We seek the share of Ag replaced by In at which LiAg3 (Cu3Au type) has a volume per atom of 16.1 Å³, to within 0.3 Å³, and we use PBEsol in the unnamed plane-wave code to find it. Our calculations admit no settings other than 0, 66.7, 83.3 and 100 %.

A first calculation at 100 % returns 22.4 Å³. With the first run at the outermost setting and its value too high, all remaining settings lie on a single side. The calculation therefore continues with 83.3 %, which yields 20.8 Å³. The last two runs, joined by a straight line, point to roughly 34 %. We choose 66.7 %, the nearest available setting, and find 19.4 Å³. A straight line through the last two runs reaches the target at about 28 %. The nearest available setting is 0 %, and it gives 16.0 Å³. This meets the target 16.1 Å³ within the tolerance and ends the search after four runs.